# Finding the share of C replaced by Ge that gives Sc2C (CdI2 type) the wanted lattice parameter a

The goal is a lattice parameter a of 3.3203 Å for Sc2C (CdI2 type), with a tolerance of 0.0080 Å, and the setting we vary is the share of C replaced by Ge. Each run is a PBEsol calculation in the unnamed plane-wave code. Runs exist for 0, 5.56, 11.11 and 25 %. Those are the only settings we can pick from.

We start at 25 % and get 3.4426 Å. So the opening run was at the edge of the range, and it gave too high a value. There is no room to go further out, which means every remaining candidate is on one side. We take 5.56 % next and get 3.3166 Å. That is within the tolerance, so the search ends here, after two runs. Interpolating between the runs, we'd hit exactly 3.3203 Å at about 6.13 %.